Search for the biaxial strain in the (0001) plane at which AlBN2 (R3m) reaches a set volume per atom

Aim: the biaxial strain in the (0001) plane that brings the volume per atom of AlBN2 (R3m) to 8.106 Å³, within 0.030 Å³. Method: PBEsol in VASP. My calculations are restricted to the settings -2, -1, 0, +1 and +2 %, so I cannot evaluate any value in between.

Run 1 is at 0 %. It gives 8.196 Å³. The result so far is too high. Since stretching a crystal usually gives it more volume, I move to −1 %, which gives 8.057 Å³. No available setting meets the tolerance. The target of 8.106 Å³ lies between the results for −1 % and 0 %, which are neighbouring settings, but neither result is close enough. The closer of the two is −1 %, at 8.057 Å³. A straight line between the two results reaches 8.106 Å³ at about −0.6 %.